Search for a target Debye temperature among crystals of four elements

This record addresses the following question: which of 15 crystals of four elements has a Debye temperature of 296.4 K, within 20.0 K? The Debye temperature is calculated for one candidate at a time with SevenNet-l3i5 in SevenNet. The mean atomic mass of each candidate is already known and is listed below.

```
candidate,structure,mean atomic mass (u)
La2SeSO,Pmn2_1,81.0
SrZr2SnO6,Pmm2,48.5
TiV2MoN4,P-3m1,37.7
V2NiPt5Si8,Pm,85.0
Li2PbTeO6,R3,44.5
K2NaSbS4,I-42m,43.9
Sc2AlInN4,P2/m,36.0
AlGaIn2S6,P-6m2,51.9
InAg9SnSb,P4mm,110.5
Sr2NbSnO6,P4/mmm,48.3
LuTiSi2O7,C2/c,35.5
BaSrNb2O6,Fm-3m,50.7
La3Al2RuO9,P4/mmm,47.7
Ba2MnHgO4,P4/mmm,74.3
TiV3Mn4B4,Amm2,38.6
```

In earlier results for crystals of four elements, the Debye temperature was mostly lower when the mean atomic mass was higher. This tendency is used to select among the candidates.

The search starts with Ba2MnHgO4, which gives 224.2 K. This result is too low. A crystal with a lower mean atomic mass is therefore next. This is AlGaIn2S6, with a mean atomic mass of 51.9 u. It gives 301.1 K. As the result falls within the tolerance, this crystal is the one the search was for.